Which of 12 crystals that contain arsenic has an estimated Vickers hardness of 5.61 GPa, within 0.07 GPa? We calculate the estimated Vickers hardness for one candidate at a time with PBE in the unnamed plane-wave code.

Each candidate's bulk modulus, taken from earlier calculations:

```
candidate	structure	bulk modulus (GPa)
Al2AsP	P3m1	74.5
Al4SbAsP2	R3m	67.4
Ga2In2AsP3	Cmm2	63.6
Al3In3Sb2AsP3	Pmm2	55.4
Al2Ga2Sb3As	Pm	50.5
Ga6SbAs2P3	C2	64.5
AlGa5Sb2As4	P1	54.5
Al2SbAs	R3m	56.1
GaInAsP	I2_12_12_1	60.5
Ga5As2P3	R3m	69.9
AlIn2AsP2	P3m1	61.5
Al6Sb3AsP2	Cm	59.6
```

For crystals that contain arsenic, earlier results show that a higher bulk modulus mostly goes with a higher estimated Vickers hardness. This guides the choice.

1. Starting with GaInAsP, we obtain 5.37 GPa.
2. This lies below the target. We move to a higher bulk modulus and pick Ga2In2AsP3 (63.6 GPa). It gives 5.58 GPa.

This crystal fits. No further candidate is needed.